This entry finds the biaxial strain in the (001) plane at which the mean nearest-neighbour distance of ScInCu2O4 (C2/m) reaches 1.9075 Å, within 0.0010 Å. Calculations with MACE-MPA-0 in MACE 0.3.16 supply each value. Only the settings -2.25, -1.5, -0.75 and 0 % are available for this search.

The search begins at 0 %, which yields 1.9286 Å.

So far the result is too high, and stretching a crystal usually moves its atoms apart. The next run therefore uses -1.5 % and yields 1.9145 Å.

A straight line through the last two runs reaches the target at about -2.24 %. The nearest available setting is -2.25 %, and it gives 1.9081 Å.

With this result inside the tolerance, the search concludes after three runs.